# Finding the pressure that gives Hf2Ti3O10 (R-3m) a chosen band gap

The band gap of Hf2Ti3O10 (R-3m) depends on the pressure. We look for the pressure that gives 1.95 eV, within 0.01 eV. For this we run r2SCAN+rVV10 calculations in VASP 6.6.1. Settings in between cannot be run. The allowed settings are 0, 5, 10 and 15 GPa.

We start at 5 GPa. The result is 1.90 eV. The value is too low. To find the direction, we try 15 GPa. This gives 1.95 eV. This value is close enough to the target. No further runs are needed.